Screening crystals of space group Fm-3m that contain bromine by effective hole mass

Target: an effective hole mass of 1.549 mₑ, within 0.040 mₑ. Candidates: 10 crystals of space group Fm-3m that contain bromine. Method: PBEsol in VASP, one candidate per run.

The band gap of every candidate is known from earlier calculations:

| candidate | band gap (eV) |
|---|---|
| Ag2SnBr6 | 0.4 |
| Cs2RbAsBr6 | 2.9 |
| Cs2LiBiBr6 | 2.8 |
| Ag2SeBr6 | 0.7 |
| Cs2AgBiBr6 | 1.1 |
| Cs2CdPbBr6 | 1.7 |
| Cs2NaBiBr6 | 3.0 |
| Na6BrClO2 | 2.0 |
| K2ScTlBr6 | 2.7 |
| Cs2TeBr6 | 1.9 |

Within crystals of space group Fm-3m that contain bromine, earlier results indicate that the effective hole mass is mostly larger where the band gap is larger. This guides which candidate comes next. The search starts with Cs2AgBiBr6, which gives 0.347 mₑ. Too low, so the search moves to a larger band gap and takes Cs2NaBiBr6 (3.0 eV), which yields 1.854 mₑ. The last two results, joined by a straight line, place the target at a band gap of about 2.6 eV. K2ScTlBr6, at 2.7 eV, is nearest and gives 0.583 mₑ. A straight line through the last two results puts the target at a band gap of about 2.9 eV. Of the remaining candidates, Cs2RbAsBr6 comes nearest, at 2.9 eV, and gives 0.981 mₑ. The search closes here. From the results and the rule used to pick candidates, the wanted band gap lies between 2.9 eV and 3.0 eV, and none of the untried crystals has a value in that range. Closest so far: Cs2NaBiBr6, with 1.854 mₑ.